### Crystals of space group Imm2: a search by mean nearest-neighbour distance

Which of 9 crystals of space group Imm2 has a mean nearest-neighbour distance of 2.467 Å, within 0.020 Å? I calculate the mean nearest-neighbour distance with PW91 in SIESTA, one candidate at a time. The mean atomic mass is known for all candidates. The table below shows it.

| candidate | mean atomic mass (u) |
|---|---|
| ZrTaAlC3 | 55.9 |
| In7As2P3N2 | 76.8 |
| RbLaCuO3 | 56.0 |
| Be2HgSeS2 | 60.3 |
| Hf2TiCN2 | 74.1 |
| HfTa2Nb2C5 | 78.6 |
| Mg2HgSeS2 | 65.4 |
| TaNbSb2 | 129.3 |
| TaCrN2 | 65.2 |

To pick candidates, I rely on what earlier results show for crystals of space group Imm2: those with a higher mean atomic mass mostly have a larger mean nearest-neighbour distance. I start with TaNbSb2. The calculation gives 2.818 Å. Too high. The next candidate should have a lower mean atomic mass, so I pick In7As2P3N2 (76.8 u), which gives 2.469 Å. It matches the target of 2.467 Å within the tolerance, so this is the crystal I was looking for.